The question was which pressure brings the mean nearest-neighbour distance of Y2TaNbO8 (P2) to 1.9716 Å, give or take 0.0010 Å. I answered it with PBE runs in SIESTA. We can only run it at 0, 4, 8 and 12 GPa.

The first run, at 12 GPa, gave 1.9651 Å. We are too low at this point. It is known that pressure usually brings the atoms closer together. That points to 8 GPa, which gives 1.9722 Å. This lies within the tolerance of the target. The search took two runs. Between the runs, an interpolation puts exactly 1.9716 Å near 8.34 GPa.